Crystals that contain tin: screening by maximum zone-centre phonon frequency without LO shift

Among 11 crystals that contain tin, the one with a maximum zone-centre phonon frequency without LO shift of 289.5 cm⁻¹, within 8.0 cm⁻¹, is sought. Candidates are calculated one after another with HISS, using the unnamed plane-wave code.

The candidates and their mean nearest-neighbour distances, taken from earlier calculations, are as follows.

| candidate | structure | mean nearest-neighbour distance (Å) |
|---|---|---|
| Cu3Sn | Pmmn | 2.66 |
| V6SnSb | Pm-3 | 2.50 |
| V6SnPb | Pm-3 | 2.52 |
| TiSn | NiAs type | 2.80 |
| NiSn | CsCl type | 2.72 |
| Zr3Sn | I4/mmm | 3.07 |
| NiCuPd4Sn2 | Pmmm | 2.69 |
| Au5Sn | R32 | 2.93 |
| SnO2 | rutile | 2.04 |
| SnS | Pnma | 2.61 |
| V6GeSn | Pm-3 | 2.43 |

Previous results for crystals that contain tin show mean nearest-neighbour distance and maximum zone-centre phonon frequency without LO shift varying in opposite directions in most cases, those with a larger mean nearest-neighbour distance having a lower maximum zone-centre phonon frequency without LO shift. This was used to direct the search. Au5Sn is calculated first and gives 133.0 cm⁻¹. To raise the result, a candidate with a smaller mean nearest-neighbour distance is selected: NiSn (2.72 Å), giving 129.6 cm⁻¹. The result for NiSn moved away from the target, contrary to the rule of thumb, so the mean nearest-neighbour distance does not alone determine the outcome. The search continues. Since the result is too low, V6SnSb is chosen next for its smaller mean nearest-neighbour distance of 2.50 Å. Its calculated value is 287.0 cm⁻¹. As the result lies within the tolerance, the search ended with this crystal.